### Searching crystals of space group R3m for a given minimum optical phonon frequency

Which of 11 crystals of space group R3m has a minimum optical phonon frequency of 122.4 cm⁻¹, within 4.0 cm⁻¹? The minimum optical phonon frequency is calculated with PET-OMat-S in UPET, one candidate at a time. Earlier calculations have already determined the mean nearest-neighbour distance of each candidate. These values are listed here.

| candidate | mean nearest-neighbour distance (Å) |
|---|---|
| AlIn6As2P5 | 2.5610 |
| Cd5Te4Se | 2.8114 |
| Li4In2CoAg | 2.6831 |
| Ti2AlNi2Sb | 2.4626 |
| Si9Ge2Sn3 | 2.4540 |
| ZnHg4Te3S2 | 2.6718 |
| ZnGeN2 | 1.8925 |
| V2CoIrSi8 | 2.3904 |
| Si3Ge | 2.3792 |
| LiIn3Pt2 | 2.7194 |
| Al4In3As4P3 | 2.4811 |

For crystals of space group R3m, earlier results suggest that a larger mean nearest-neighbour distance usually comes with a lower minimum optical phonon frequency, so the choice follows that trend. The calculation for V2CoIrSi8, the first candidate, gives a minimum optical phonon frequency of 76.6 cm⁻¹. This is too low, so a crystal with a smaller mean nearest-neighbour distance is taken next: ZnGeN2, with 1.8925 Å. It gives 122.2 cm⁻¹. Since this value is within the tolerance of the target, the crystal is the one sought, found after two runs.